The goal is a crystal with a Debye temperature of 667 K, within 20 K, from among 14 crystals of space group C2/m. Each candidate is computed separately using PET-OMat-S in UPET. The table gives the known mean atomic mass for every candidate.

```
candidate,mean atomic mass (u)
TiTaAl6,48.84
Na2Cu2WO6,41.17
Sc3AlIn2N6,39.63
Ti2AlN3,27.46
TiNb4N5,48.95
NiIr7,175.53
W3Mo5N8,71.46
HfTiC2,62.59
Al3In5P8,56.43
Zr4Hf3N7,71.32
Na2GePbS4,56.76
NiSnP2O8,30.61
CdPb5S6,111.73
Li2AlGaO4,21.82
```

Earlier results for crystals of space group C2/m show that those with a higher mean atomic mass mostly have a lower Debye temperature. This guides the choice.

The search starts with Ti2AlN3, which gives 925 K. A value above the target calls for a higher mean atomic mass. The choice is W3Mo5N8, whose mean atomic mass is 71.46 u, and its result is 661 K. The target was 667 K. This crystal meets it within the tolerance, so the search stops here.